This search asks at which strain along [100] under uniaxial stress the lattice thermal conductivity at 300 K of ZnBeS2 (P-4m2) reaches 30.6 W/(m K), within 0.1 W/(m K). PBEsol calculations in VASP answer it. For this question, the data set offers runs at -3.6, -2.4, -1.2 and 0 % and nowhere else.

The search begins at 0 %, which gives 29.9 W/(m K). The search opens at the extreme setting, and the result falls short of the target. Settings on one side are all that is left, and the next run, at -1.2 %, yields 30.6 W/(m K). This value falls within the tolerance of the target, so the search ends here after two runs.